The question addressed here was at which biaxial strain in the (0001) plane the phonon-limited electron mobility at 300 K normal to the strained plane of B2SbP (R3m) would equal 462 cm²/(V s) to within 20 cm²/(V s). It was answered with PBEsol calculations in Quantum ESPRESSO 7.5. For the mobility, the bands were fitted to HSE06 in VASP, and the electron–phonon couplings come from a GGA in Quantum ESPRESSO. The grid of settings comprised 0, +1, +2 and +3 % only.

At 0 %, the initial calculation yielded 601 cm²/(V s). The starting run was made at the end of the available range, and its value was too high. Only settings on one side were left, and +2 % was tried next. It gave 299 cm²/(V s). A straight line through the last two runs reached the target at about +0.9 %. The nearest available setting was +1 %, which gave 455 cm²/(V s). The result met the target of 462 cm²/(V s) within the tolerance, so no further runs were made.